Search among 9 single layers for an electron affinity of 4.22 eV (tolerance 0.10 eV). Each candidate run separately, HSE06@PBE in GPAW 26.7.0. Structures relaxed beforehand with PBEsol. Candidates with their band gap, as calculated before:

| candidate | band gap (eV) |
|---|---|
| B3PN2 | 2.964 |
| CdPb5O6 | 3.258 |
| PbP | 1.042 |
| Ga3Se2S | 3.084 |
| CaGeBr5Cl | 2.917 |
| HfSn3Se6S2 | 0.941 |
| GaBiS3 | 2.497 |
| Zr2Hf2Se5S3 | 1.412 |
| Bi3SbSe6 | 1.226 |

Among single layers, those with a larger band gap have mostly had a smaller electron affinity in earlier results, so the search uses band gap as a guide.

Start with Ga3Se2S: 3.34 eV. Below target, so smaller band gap next: GaBiS3, band gap 2.497 eV, gives 3.95 eV. This is too low, so the next candidate has a smaller band gap: Zr2Hf2Se5S3, with 1.412 eV. It gives 4.73 eV. After three runs, the search ends here. Judging by the results to date and the rule used to choose candidates, the band gap of the wanted crystal should lie between 1.412 eV and 2.497 eV, but no remaining candidate has a band gap in that interval. The nearest was GaBiS3, with 3.95 eV.